# What share of Sc replaced by Ga brings the band gap of ScAlN2 (R-3m) to a target value

At what share of Sc replaced by Ga does ScAlN2 (R-3m) get a band gap of 2.00 eV, within 0.06 eV? Calculations with PBE in VASP 6.6.1 answer that. Runs were only possible at 0, 25, 50, 75 and 100 %, so the answer is limited to those points.

A first run at 0 % yields 0.77 eV. With the first run at the end of the range already too low, the search could only move one way. Running 50 % gave 1.43 eV. Drawing a straight line through the last two points puts the target near 93 %. At 100 %, the closest setting available, the result is 2.15 eV. Since 50 % and 100 % bracket the target, I tried 75 %, which lies between them, and got 1.83 eV. In the end no available setting works. The target, 2.00 eV, lies between the results of the neighbouring settings 75 % and 100 %, and both fall outside the tolerance. 100 % is closest, at 2.15 eV, and a straight-line estimate between the two puts the target near 88 %.

For reference, this table lists every run from the steps above, in order.

```
share replaced (%)  band gap (eV)
0                            0.77
50                           1.43
100                          2.15
75                           1.83
```